**Strain along [0001] under uniaxial stress and the band gap of NaLiBrCl (R3m)**

The task is to find the strain along [0001] under uniaxial stress at which NaLiBrCl (R3m) has a band gap of 4.58 eV, to within 0.01 eV. Calculations with PBE, run in SIESTA 5.4.2, are used for this. Runs can be carried out at -2.25, -1.5, -0.75 and 0 %, and at no other setting.

The search starts at -1.5 %. The result there is 4.62 eV. This is too high. One run does not show which direction to take, so a second run is made at -0.75 %, giving 4.58 eV. The target is reached within the tolerance after two runs, and the search ends here.